Matching a target band gap within a set of crystals that contain lutetium

The question here is which of 16 crystals that contain lutetium has a band gap of 5.469 eV, within 0.200 eV, where the band gap is calculated with SCAN in VASP one candidate at a time. The geometries were taken from an earlier relaxation with PBE.

Below, each candidate is shown with its mean atomic mass, known beforehand.

```
candidate    structure  mean atomic mass (u)
LuYAl2O6            R3                 41.38
EuLu3Cd2Hg2      P-4m2                162.86
LaLu2FeO6         Amm2                 64.07
LuYIr6BC3        P-6m2                122.00
LuY2Bi3O9         P31m                 74.91
LuAl2BiO6       P4/mmm                 53.39
LuYIr6B4        P6/mmm                121.70
LaLuF6            P2/m                 53.48
La2LuYO6          P3m1                 63.77
LuYIr6C4        P6/mmm                122.10
LuAlO3          I4/mcm                 49.99
LaLu2AlO6         Amm2                 61.18
La2LuAlO6           Pm                 57.58
Lu2TaNbO8           P2                 62.65
LaLuAl2O6          R32                 46.38
RbLuSe2           R-3m                104.59
```

Since earlier results for crystals that contain lutetium show that those with a higher mean atomic mass mostly have a smaller band gap, we let the mean atomic mass guide which candidate comes next.

The search begins with EuLu3Cd2Hg2, at 0.000 eV.

Below target. A candidate with a lower mean atomic mass is taken: LuY2Bi3O9, mean atomic mass = 74.91 u, giving 2.509 eV.

Below target. The next choice is LaLuAl2O6, with a lower mean atomic mass of 46.38 u. Its result is 5.480 eV.

This is the crystal we were looking for, so the search ends here, after three runs.